# Finding a chosen minimum optical phonon frequency among crystals with the wurtzite structure

Here the question is which of 11 crystals with the wurtzite structure gives a minimum optical phonon frequency of 34.6 cm⁻¹. A deviation of 3.0 cm⁻¹ is allowed. The minimum optical phonon frequency is calculated candidate by candidate, using r2SCAN in the unnamed code. Each candidate's bulk modulus comes from an earlier calculation. The table gathers these values.

```json
[
  {"candidate": "HgS", "bulk modulus (GPa)": 58.15},
  {"candidate": "AlAs", "bulk modulus (GPa)": 75.82},
  {"candidate": "AlN", "bulk modulus (GPa)": 210.54},
  {"candidate": "CdSe", "bulk modulus (GPa)": 51.42},
  {"candidate": "InSb", "bulk modulus (GPa)": 42.06},
  {"candidate": "CdO", "bulk modulus (GPa)": 100.00},
  {"candidate": "NbN", "bulk modulus (GPa)": 238.91},
  {"candidate": "LaN", "bulk modulus (GPa)": 88.77},
  {"candidate": "AcN", "bulk modulus (GPa)": 80.08},
  {"candidate": "InP", "bulk modulus (GPa)": 68.13},
  {"candidate": "SnC", "bulk modulus (GPa)": 137.70}
]
```

For crystals with the wurtzite structure, earlier results link two properties. When the bulk modulus is higher, the minimum optical phonon frequency is mostly higher. The search follows this trend.

Start with SnC. The calculation gives 101.9 cm⁻¹.

The result is above the target. A crystal with a lower bulk modulus is needed. InP has a bulk modulus of 68.13 GPa, and it gives 53.9 cm⁻¹.

That is too high. So the next crystal should have a lower bulk modulus. The choice is CdSe, with a bulk modulus of 51.42 GPa. It gives 33.9 cm⁻¹.

The search ends here. This crystal is the one sought.